We want to find the biaxial strain in the (11-20) plane at which the volume per atom of Y (hcp) comes to 33.087 Å³, to within 0.060 Å³, and use MACE-MPA-0 calculations in MACE 0.3.16 for this purpose. We cannot choose the setting freely, because runs are possible only at -1.5, -0.75, 0, +0.75 and +1.5 %.

Our first run is at 0 %. It gives 32.437 Å³.

As stretching a crystal usually gives it more volume, and the present value is too low, the search moves towards +1.5 %. With this setting we obtain 33.073 Å³. The result therefore meets the target of 33.087 Å³ within the tolerance, and we end the search.